To find a minimum direct gap of 1.597 eV, within 0.070 eV, among 8 crystals of space group Amm2 that contain oxygen, we calculate the minimum direct gap of single candidates in turn, with PBE in CP2K. The formation energy of each candidate is known from earlier calculations and is listed below.

| candidate | formation energy (eV/atom) |
|---|---|
| VGe2SbO6 | -1.43 |
| LiTaO3 | -2.71 |
| NaYZr2O6 | -3.10 |
| TiGeO3 | -2.18 |
| Sr2ZrTiO6 | -3.20 |
| TiSnO3 | -2.24 |
| HfSnPb2O6 | -1.94 |
| BaZr3Pb2O9 | -2.75 |

To choose the next candidate, we use a trend seen in earlier results for crystals of space group Amm2 that contain oxygen: where the formation energy is higher, the minimum direct gap is mostly smaller. The search opens with Sr2ZrTiO6. Its minimum direct gap is 3.250 eV. Too high, then, and so the next candidate should have a higher formation energy. We take HfSnPb2O6 (-1.94 eV/atom) and find 2.245 eV. The result is above the target. We therefore try VGe2SbO6, with a higher formation energy of -1.43 eV/atom, and obtain 1.640 eV. The search is finished, since this crystal comes close enough to 1.597 eV. It took three runs.